At which share of Ni replaced by Pd does the density of NiGe (Pnma) equal 8.33 g/cm³, within 0.05 g/cm³? PBEsol calculations in the unnamed plane-wave code are used to answer this. Runs are available at 0, 25, 50, 75 and 100 % and at no intermediate or further settings.

A first run at 50 % results in 8.86 g/cm³. The result is too high. A second run at 25 % is needed to see the direction of the change and gives 8.60 g/cm³. Since the value moved toward the target but did not reach it, the next run is at 0 %, further in the same direction. It gives 8.32 g/cm³. This is within the tolerance, so the search ends after three runs.